Target: a work function of 4.07 eV within 0.03 eV, among 12 films that contain arsenic. Each candidate is calculated in turn with PBEsol in GPAW.

For each candidate, the mean nearest-neighbour distance from earlier calculations is as follows.

```
candidate        crystal structure                    film  mean nearest-neighbour distance (Å)
In3SbAs2(100)                    –  8 Å, As at the surface                                2.927
Ni2BiAs(11-20)               P-6m2                   5.7 Å                                2.422
NbAs2(110)                    C2/m                   6.2 Å                                2.603
KCo2SbAs(100)                 I4mm                   3.8 Å                                2.522
TaNb3AsP3(010)                  Cm                   5.0 Å                                2.442
Mo2AsP(100)                 Pmn2_1                   6.5 Å                                2.394
Mn2AgPdAs2(001)              P-4m2                  19.5 Å                                2.614
Mn2BiAs(11-20)               P-6m2                   5.7 Å                                2.528
ZnNiAs2Te2(100)             Pmn2_1                   6.5 Å                                2.416
RuAsP(100)                  Pmn2_1                   4.4 Å                                2.305
ScTaGa2As2(110)               F222                   4.4 Å                                2.554
RuAs2(100)                    Pnnm                  10.9 Å                                2.394
```

The choice is guided by earlier results for films that contain arsenic: where the mean nearest-neighbour distance is larger, the work function is mostly smaller. For ScTaGa2As2(110), the first candidate, the work function is 4.19 eV. Since the value is too high, the search moves to a larger mean nearest-neighbour distance: Mn2AgPdAs2(001) (2.614 Å), giving 4.08 eV. The value falls inside the tolerance, so the search stops with this crystal.